Which biaxial strain in the (001) plane gives GaSb (zinc blende) a density of 5.56 g/cm³? We accept results within 0.01 g/cm³. The calculations use VASP 6.6.1 with r2SCAN. The choice is limited to -2, -1, 0, +1 and +2 %. A run at a setting in between is not possible.

We begin with +1 % and obtain 5.44 g/cm³. The last run gives a value that is too low. The next setting follows from the fact that stretching a crystal usually lowers its density. It is -1 %, and it gives 5.57 g/cm³. It is within the tolerance. So two runs were enough to reach the target.